## Identifying a crystal with a prescribed transverse speed of sound among crystals of space group Cc that contain sulfur

The goal was to identify which of 10 crystals of space group Cc that contain sulfur has a transverse speed of sound of 2.8 km/s to within 0.1 km/s. For this purpose, the transverse speed of sound was calculated with PBEsol in VASP 6.6.1, one candidate after another. Each candidate's mean atomic mass was known beforehand and is given in the table below.

```
candidate	mean atomic mass (u)
Ga2S3	47
GaCuSeS	61
SiS2	31
Ga2TeSeS	76
BaSeS	83
In2S3	65
MgSiS3	30
Al2S3	30
Si2CSO	23
AlGaS3	39
```

Earlier results for crystals of space group Cc that contain sulfur show that those with a higher mean atomic mass mostly have a lower transverse speed of sound, and this trend guided the choice among the candidates. The search started with Ga2S3, whose transverse speed of sound comes out as 2.6 km/s. As the value lies below the target, the search continued with AlGaS3, which has a lower mean atomic mass of 39 u and gives 2.8 km/s. With agreement within the tolerance, this crystal is the one sought, found after two runs.